The question here is which share of Li replaced by Na gives LiH (rock salt) a longitudinal speed of sound of 10.5 km/s, to within 0.2 km/s. Calculations with PBE, run in Quantum ESPRESSO, are used to answer it. Calculations are available only at the following settings: 0, 25, 75 and 100 %.

The first run, at 75 %, gives 6.5 km/s. The value lies below the target, and a single point does not tell the direction, so we try 0 % next and obtain 10.6 km/s. With this the target of 10.5 km/s is met within the tolerance, and the search is complete.